Calculations with HSE06@PBE in GPAW are used to find the biaxial strain in the (100) plane at which the band gap of KLiSnN2 (P-4m2) comes to 1.514 eV, within 0.005 eV. All calculations were performed on structures previously relaxed with PBEsol. Calculations can be carried out only at the following settings: -1, -0.5, 0, +0.5 and +1 %.

A first run was made at -0.5 %, giving 1.562 eV.

A second run at -1 % was needed, because the value was too high and one run alone gives no direction. It yielded 1.578 eV.

The linear estimate based on the last two runs is about +1.00 %. Since +1 % is the nearest available setting, it was chosen, giving 1.484 eV.

A linear estimate from the last two runs places the target near +0.36 %. The closest available setting is +0.5 %, where 1.514 eV was obtained.

The tolerance is met, so the search is ended here.

A summary of all runs is given below, arranged in the order of their execution.

| strain (%) | band gap (eV) |
|---|---|
| -0.5 | 1.562 |
| -1 | 1.578 |
| 1 | 1.484 |
| 0.5 | 1.514 |